Using PBE in VASP 6.6.1, I look for the thickness of a film with (110) faces at which the electron affinity of InAgSe2 (I-42d) equals 4.29 eV, within 0.03 eV. For this exercise, runs are possible at 4.4, 6.6, 8.8 and 10.9 Å only.

I begin with 4.4 Å, which yields 4.05 eV. Too low on the first run, at a setting that cannot be pushed further: so the remaining candidates all lie on one side. The next run uses 8.8 Å and gives 4.58 eV. With the target between the results at 4.4 Å and 8.8 Å, I go to 6.6 Å next and obtain 4.31 eV. That is within the tolerance, which ends the search.